Search over share of Cu replaced by V for a prescribed density of states near the Fermi level of Al2Cu (I4/mcm)

This section describes a search for the share of Cu replaced by V at which the calculated density of states near the Fermi level of Al2Cu (I4/mcm) equals 0.382 states/eV per atom within 0.009 states/eV per atom. All runs used SG4 as implemented in VASP. The structures employed here were taken from earlier relaxations performed with r2SCAN. Runs are available at 0, 6.25, 12.5 and 25 % and at no other settings.

A calculation at 0 % gives a value of 0.340 states/eV per atom. Since the first run was made at an extreme setting and the value obtained was too low, the remaining settings all lie on one side. Of these, 12.5 % is the next, and it gives 0.418 states/eV per atom.

The last two values, joined by a straight line, point to about 6.7 %. Since 6.25 % is the closest available setting, it was used next and gives 0.387 states/eV per atom. As this falls within the tolerance, the search stops, having taken three runs in total.